### Searching crystals of three elements for a target mean nearest-neighbour distance

We search among 12 crystals of three elements for one with a mean nearest-neighbour distance of 2.101 Å within 0.030 Å, computing one candidate at a time with LDA in VASP 6.6.1. The mean atomic mass is already known for every candidate. The table lists it:

| candidate | mean atomic mass (u) |
|---|---|
| Nb5CN4 (R-3m) | 53.3 |
| TaWGe (P4/nmm) | 145.8 |
| TaMoC2 (P-3m1) | 75.2 |
| GaIn3P4 (I-43m) | 67.3 |
| Rb2SnCl6 (Fm-3m) | 55.8 |
| NaMgP (P6_3mc) | 26.1 |
| ZrTiTe4 (P-3m1) | 108.2 |
| TiMoN2 (P4/mmm) | 43.0 |
| AlMoN2 (P3m1) | 37.7 |
| TiTaGe2 (P4/mmm) | 93.5 |
| TaNbP2 (Pc) | 84.0 |
| MgZn5O6 (P3m1) | 37.3 |

The choice follows a trend seen in earlier results for crystals of three elements. Those with a higher mean atomic mass mostly also have a larger mean nearest-neighbour distance.

For MgZn5O6, the first candidate, we obtain a mean nearest-neighbour distance of 1.950 Å.

Too low. Next comes Nb5CN4, with a higher mean atomic mass of 53.3 u. We obtain 2.175 Å.

A linear estimate from the last two results places the target near a mean atomic mass of 48.0 u. We take TiMoN2, the closest remaining candidate at 43.0 u, and obtain 2.111 Å.

That is within the tolerance, so the search has found its crystal.